## Finding the biaxial strain in the (001) plane that gives HfO2 (Pnma) a chosen strain normal to the plane

In this part I wanted to find out at which biaxial strain in the (001) plane the strain normal to the plane of HfO2 (Pnma) reaches 1.4 %, within 0.2 %. To answer this I ran calculations with MS-B86bl in VASP 6.6.1. Only -2.4, -1.2, +1.2 and +2.4 % could be used as settings in my runs.

The first calculation was at +2.4 %, and the result was -2.0 %. The value so far was too low. Since a crystal that is stretched in a plane usually gets thinner across it, I moved to +1.2 %, which gave -1.0 %.

The straight line through the two most recent points meets the target at about -1.7 %, so I chose -1.2 % as the nearest possible setting. This gave 1.0 %. Since the change was in the right direction but too small, I continued to -2.4 % and got 2.0 %. Neither -2.4 % nor -1.2 % gives a result within the tolerance of the target, although the target of 1.4 % lies between their results and the two settings are neighbours. The best I could get was 1.0 % with -1.2 %. A straight line between the two results reaches the target at roughly -1.7 %.